**Finding the biaxial strain in the (001) plane that gives Ba3ZrTi2O9 (P4mm) the wanted strain normal to the plane**

I looked for the biaxial strain in the (001) plane that brings the strain normal to the plane of Ba3ZrTi2O9 (P4mm) to -1.30 %, within 0.30 %, using SevenNet-l3i5 in SevenNet 0.13.0. Runs are limited to -2, -1, +1 and +2 %, and no other settings are available.

First run: +2 %, giving -2.17 %. The value so far is too low. Since a crystal that is stretched in a plane usually gets thinner across it, the next setting to try is -1 %, which gave 1.53 %. The linear estimate from the last two runs is about +1.3 %. I used the nearest available setting, +1 %, and got -1.22 %. That's within the tolerance, so the search is done.